Screening crystals of space group Imma that contain oxygen by electronic permittivity

Among 10 crystals of space group Imma that contain oxygen, we seek one with an electronic permittivity of 3.831, allowing a deviation of 0.070. Each candidate is calculated separately with PBEsol, using VASP. Earlier calculations give the band gap of each candidate, and these values are listed in the following table.

| candidate | band gap (eV) |
|---|---|
| SrHfO3 | 4.0 |
| MgAlGaO4 | 3.9 |
| YAlO3 | 4.3 |
| LaAlO3 | 3.7 |
| InGaZnO4 | 1.6 |
| SrTiO3 | 1.9 |
| MgGaInO4 | 2.2 |
| SiO2 | 5.5 |
| Y2HfTiO7 | 2.9 |
| ZnAlGaO4 | 3.1 |

Earlier results for crystals of space group Imma that contain oxygen show that those with a larger band gap mostly have a lower electronic permittivity, and this guided the choice of candidates.

The search starts with InGaZnO4, whose electronic permittivity comes out at 4.521. To bring the value down, the search turns to MgGaInO4, which has a larger band gap of 2.2 eV. Its result is 3.876. This crystal is therefore the one the search was looking for, found after two runs.